Here we search for the biaxial strain in the (0001) plane at which the in-plane stress of Zn2AlGa3O8 (R-3m) equals 3.044 GPa to within 0.600 GPa, using PBEsol in VASP. The workflow supports runs at -1.5, -0.75, +0.75 and +1.5 % and at no other settings.

The starting point is -0.75 %, with a result of -3.025 GPa. The value so far is too low. Since more stretching needs more tensile stress, the next setting to try is +0.75 %, which gave 2.880 GPa. That is within the tolerance, so the search stops here.